### Search over biaxial strain in the (0001) plane for a target volume per atom in LiTaO3 (R-3c)

Which biaxial strain in the (0001) plane gives LiTaO3 (R-3c) a volume per atom of 11.28 Å³, within 0.03 Å³? Runs with PET-OMat-S+D3(BJ) in UPET are used to find it. Runs are available only at 0, +1.5, +3 and +4.5 %.

Run one is at 0 % and gives 10.66 Å³.

The last result was too low. The next setting was chosen on the side indicated by a known effect. That effect is that stretching a crystal usually gives it more volume. With +3 %, the value is 11.07 Å³.

A straight line through the last two runs reaches the target at about +4.5 %. The nearest available setting is +4.5 %. It gives 11.29 Å³.

The target of 11.28 Å³ is reached within the tolerance. The search ends here after three runs.